Adjusting the biaxial strain in the (001) plane to obtain a chosen volume per atom for Hf2TiSe3S3 (Cm)

The aim of this part is to find the biaxial strain in the (001) plane at which the volume per atom of Hf2TiSe3S3 (Cm) reaches 22.57 Å³, to within 0.05 Å³, using PET-MAD-S 1.6+D3(BJ) calculations in UPET. Only the settings -1.5, -0.75, 0, +0.75 and +1.5 % were available for the runs.

Starting at −1.5 %, the calculation returns 22.06 Å³. Physics gives a clear hint here: stretching a crystal usually gives it more volume. With the value too low, the next setting to try was 0 %, and it produced 22.56 Å³. This meets the target of 22.57 Å³ within the tolerance, which brought the search to an end.